**How the pressure can bring Cd4SeS3 (P3m1) to a wanted mean nearest-neighbour distance**

The aim of this part is to find the pressure at which the mean nearest-neighbour distance of Cd4SeS3 (P3m1) reaches 2.5866 Å, to within 0.0050 Å, using PET-OMat-S calculations in UPET. Only the settings 0, 2, 4 and 8 GPa were available for the runs.

The search begins at 2 GPa, where the result is 2.5546 Å.

Physics gives a clear hint here: pressure usually brings the atoms closer together. With the value too low, the next setting to try was 0 GPa, and it produced 2.5849 Å.

This meets the target of 2.5866 Å within the tolerance, which brought the search to an end.